We looked for the strain along [001] under uniaxial stress that brings the mean nearest-neighbour distance of ZrTiTe4 (P2/m) to 2.795 Å (tolerance 0.001 Å), calculating with r2SCAN+D3(BJ) in GPAW 26.7.0. Calculations can only be run at the following settings: -2, -1, 0, +1 and +2 %.

At +2 % the result is 2.807 Å. So far the result is too high, and stretching a crystal usually moves its atoms apart. That points to 0 %, which gives 2.801 Å.

A straight line through the last two runs reaches the target at about -2.0 %. The nearest available setting is -2 %, which gives 2.795 Å. This is close enough to 2.795 Å, and the search ends after three runs.